To settle which pressure yields a volume per atom of 24.58 Å³ for Mg2Sn (antifluorite), within 0.08 Å³, a series of PBE calculations was run in GPAW. Because runs can only be performed at 0, 1, 2 and 3 GPa, the question comes down to choosing among these settings.

Starting at 0 GPa, the calculation returns 26.23 Å³. So far the result is too high. Physics offers a guide here: pressure lowers the volume per atom. Following that hint, the next run uses 1 GPa and yields 25.63 Å³. A linear estimate from the last two runs points to roughly 2.7 GPa, so the next run uses the nearest available setting, 3 GPa, and yields 24.62 Å³. This result is close enough to the target of 24.58 Å³, and the search stops.